To find the share of As replaced by P that brings the lattice parameter a of GaAs (zinc blende) to 5.442 Å (within 0.010 Å), I ran a series of PBEsol calculations in VASP 6.6.1. My runs are limited to 0, 25, 50, 75 and 100 %, with nothing in between.

I started at 75 % and got 5.491 Å. This is above the target, but one run isn't enough to know where to go, so the second run was at 50 %, giving 5.546 Å. A linear estimate from the last two runs gives roughly 97 %, so the next run was at 100 %, the closest I can do, with 5.436 Å. That falls inside the tolerance, and the search took three runs in total.